I looked among 10 crystals of two elements for a transverse speed of sound of 2.09 km/s, within 0.06 km/s. The transverse speed of sound was calculated for one candidate after another, with RPBE in SIESTA.

The table below gives the known mean atomic mass of every candidate.

\begin{tabular}{lr}
\hline
candidate & mean atomic mass (u) \\
\hline
WS3 (ReO3 type) & 70 \\
CdS (zinc blende) & 72 \\
CdTe (zinc blende) & 120 \\
CdTe (wurtzite) & 120 \\
InAs (Pa-3) & 95 \\
GaAs (rock salt) & 72 \\
ZnTe (zinc blende) & 96 \\
SiO2 (P3\_121) & 20 \\
HfN (NiAs type) & 96 \\
CdSe (zinc blende) & 96 \\
\hline
\end{tabular}

For crystals of two elements, earlier results indicate that a higher mean atomic mass mostly goes with a smaller value of transverse speed of sound, and I chose the candidates with this in mind.

My first calculation was for CdTe (wurtzite). The result is 1.52 km/s.

That is too low, so I turned next to a crystal with a lower mean atomic mass: ZnTe, whose mean atomic mass is 96 u. It gives 2.07 km/s.

So this is the crystal that the search was meant to find, reached after two runs.